My aim was to find the biaxial strain in the (11-20) plane for which the volume per atom of BaSrO2 (R-3m) comes to 18.25 Å³ with an accuracy of 0.04 Å³. I did this with AM05 in SIESTA. My calculations are limited to the settings -3.6, -2.4, -1.2 and 0 %.

I started at 0 % and got 19.09 Å³.
Because stretching a crystal usually gives it more volume, and my value was too high, I tried -2.4 % next and obtained 18.52 Å³.
I drew a straight line through my last two results, which crosses the target near -3.5 %. The nearest setting available was -3.6 %, giving 18.25 Å³.
Since this lies within the tolerance, I took it as the final result and stopped.